The task was to find the share of Co replaced by In that brought the volume per atom of LiCoO2 (R-3m) to 8.5 Å³, within 0.2 Å³. Each run was an r2SCAN calculation done in the unnamed plane-wave code. We could only run calculations at 0, 33.3, 66.7 and 100 %, so we limited the search to these settings.

At 33.3 %, the first calculation gave 8.9 Å³. Too high. One run did not tell us the direction, so we made a second one at 0 % and got 7.9 Å³. The search finished with no match. Between the neighbouring settings 0 % and 33.3 % the result passed through the target of 8.5 Å³, but neither run came within the tolerance. The closer of the two was 33.3 %, which gave 8.9 Å³. A straight line through both results reached the target at about 20 %.